Determination of the share of Ge replaced by C that gives SiGe (zinc blende) a prescribed volume per atom

The question considered here is at which share of Ge replaced by C the volume per atom of SiGe (zinc blende) reaches 18.026 Å³, to within 0.500 Å³. It is answered by calculations with PBE+D2 in Quantum ESPRESSO. Only the settings 0, 25, 50, 75 and 100 % are accessible to calculation.

The first run, at 50 %, gives 14.915 Å³. This is too low. Since a single run does not show in which direction to proceed, a second run is made at 0 %. It gives 20.905 Å³. According to a straight line through the last two points, the target lies at about 24 %. Of the available settings, 25 % is nearest. It yields 17.815 Å³. The run at 25 %, giving 17.815 Å³, satisfies the target of 18.026 Å³. In all, three runs were made.